Crystals that contain tin: search for a prescribed minimum direct gap

The aim is to identify which of 14 crystals that contain tin has a minimum direct gap of 0.42 eV, within 0.08 eV. The minimum direct gap is calculated for one candidate at a time, using optB88-vdW in CP2K 2026.2.

The formation energy of each candidate is known from earlier calculations and is listed below.

| candidate | formation energy (eV/atom) |
|---|---|
| SiGeSnN4 (Cm) | -0.125 |
| Ge3SnSe2S2 (Imm2) | -0.389 |
| Si7Ge4Sn3 (Cm) | 0.104 |
| ZrSnSe2S2 (P3m1) | -0.990 |
| GeSnTeSe (R3m) | -0.300 |
| KLiSn4Cl10 (I422) | -1.446 |
| SiSn (R-3m) | 0.264 |
| SnCl4 (C2/c) | -1.038 |
| PtSnS4 (C2/m) | -0.550 |
| TiSnS4 (P-3m1) | -0.979 |
| KLiSn4Br10 (I422) | -1.279 |
| GeSn2Se3S3 (Cm) | -0.290 |
| GeSn5N8 (Pm) | 0.230 |
| SrSnN2 (P4/nmm) | -0.384 |

Previous calculations on crystals that contain tin show a tendency for the minimum direct gap to be smaller when the formation energy is higher. This tendency informs the choice of the next candidate. The first candidate is TiSnS4, whose minimum direct gap comes out as 0.51 eV. As the result is too high, a candidate with a higher formation energy is taken next. For PtSnS4 (-0.550 eV/atom), the calculation gives 1.25 eV. The outcome for PtSnS4 runs against the rule of thumb, as it moves away from the target. The formation energy is therefore not a complete guide, and further candidates are considered. Since the result exceeds the target, the next candidate should have a higher formation energy. Si7Ge4Sn3, at 0.104 eV/atom, is selected and yields 0.41 eV. The value agrees with the target of 0.42 eV within the tolerance, so this crystal is the one being looked for.